Which crystal should we pick? The candidates are 9 crystals of space group Cmmm that contain molybdenum. The goal is a transverse speed of sound of 3.11 km/s, within 0.03 km/s. We compute the transverse speed of sound of each candidate separately, with PBEsol in Quantum ESPRESSO. The table below lists the mean nearest-neighbour distance for each candidate. These values come from earlier calculations.

| candidate | mean nearest-neighbour distance (Å) |
|---|---|
| VMo | 2.60 |
| TaNbMo2 | 2.74 |
| WMo | 2.72 |
| NbMo3 | 2.70 |
| TiMo3 | 2.69 |
| TiNbMo2 | 2.69 |
| NbWMo2 | 2.71 |
| TaMo3 | 2.70 |
| TaMo | 2.73 |

For crystals of space group Cmmm that contain molybdenum, past results show a trend. When the mean nearest-neighbour distance is larger, the transverse speed of sound is mostly lower. We let this guide the search.

1. Candidate one is TiMo3, with a result of 3.25 km/s.
2. Above the target, so the next candidate should have a larger mean nearest-neighbour distance. NbWMo2, at 2.71 Å, gives 3.09 km/s.

We have found the crystal we were looking for. The search is over.